At what strain along [001] under uniaxial stress does the mean nearest-neighbour distance of ZrHf3O8 (Amm2) come to 2.0705 Å, to within 0.0009 Å? I looked for it with PBEsol, run in Quantum ESPRESSO 7.5. I can only run it at -2, -1, 0, +1 and +2 %.

At 0 %, the first result is 2.0678 Å.

That lies below the target. A second run at +2 % was needed to find the direction. It gives 2.0597 Å.

A linear estimate through the last two runs points to about -0.7 %. -1 % is the nearest setting available, and it gives 2.0723 Å.

I ran out of settings to try. The target of 2.0705 Å is bracketed by -1 % and 0 %, which sit next to each other. Neither result is close enough. The best available is -1 %, at 2.0723 Å. Drawing a straight line between the two results, the target would fall at about -0.6 %.